**Tuning the band gap of GeS (Pnma) by number of layers**

This entry tracks a search for the number of layers that brings the band gap of GeS (Pnma) to 1.451 eV, within 0.020 eV, using rVV10 calculations in the unnamed plane-wave code. Bear in mind that we can only look at 1, 2, 3 and 5 layers, since those are the settings for which runs can be done here.

Starting from 3 layers, the first result is 1.509 eV. Too high so far, and one point is not enough to choose a direction. The second run, at 2 layers, gives 1.579 eV. The last step went the wrong way, so the next run is at 5 layers, on the other side. It gives 1.444 eV. That is close enough to the target of 1.451 eV, and the search ends.